# Which of the crystals of space group Pm has the effective electron mass we want

Here the search runs over 11 crystals of space group Pm: the aim is an effective electron mass of 0.17 mₑ, within 0.02 mₑ, and each candidate is calculated on its own with r2SCAN in VASP 6.6.1. Previous calculations supply the band gap of all the candidates, gathered in the table below.

```
candidate       band gap (eV)
Ag6AsPSe8                 0.5
Sc2GaInN4                 2.0
Al3GaInAs5                1.3
MgCdPb2O4                 2.3
MgZn5TeSe3S2              1.4
Al2In2BiAs3               0.3
YScAl4N6                  1.8
WPbO5                     1.2
CuAg3Sb4S8                1.1
Mg3ZnCd4Te5Se3            1.4
MgCdHg2SeS3               0.6
```

The choice is guided by what earlier results show for crystals of space group Pm: those with a larger band gap mostly also have a larger effective electron mass.

For Sc2GaInN4, the first crystal calculated, the effective electron mass is 0.21 mₑ.

To bring the value down, the next choice has a smaller band gap: YScAl4N6, at 1.8 eV, giving 0.56 mₑ.

The result for YScAl4N6 moved away from the target, against the rule of thumb, so the band gap is not all that counts. The search goes on. Since the value is above the target, a crystal with a smaller band gap comes next. Ag6AsPSe8, whose band gap is 0.5 eV, yields 0.17 mₑ.

At 0.17 mₑ, Ag6AsPSe8 is close enough to 0.17 mₑ, so the search ends after three runs.